Finding the strain along [001] under uniaxial stress at which TaW2 (Fmmm) reaches a set transverse strain

Problem: at which strain along [001] under uniaxial stress does the transverse strain of TaW2 (Fmmm) reach -0.573 %, within 0.080 %? Calculations with MACE-MPA-0 in MACE answer this. At settings other than -2.4, -1.2, +1.2 and +2.4 %, no runs are possible.

Starting at -2.4 %, the result is 0.859 %.

Here the value is too high. It is known that a crystal that is stretched in one direction usually shrinks across it, so +1.2 % is chosen next. The run gives -0.398 %.

Further in the same direction, at +2.4 %, the result is -0.774 %.

Conclusion: no setting meets the target. +1.2 % and +2.4 % are neighbours, and the target of -0.573 % falls between their results without either coming within the tolerance. Closest is +1.2 % at -0.398 %, and linear interpolation puts the target near +1.8 %.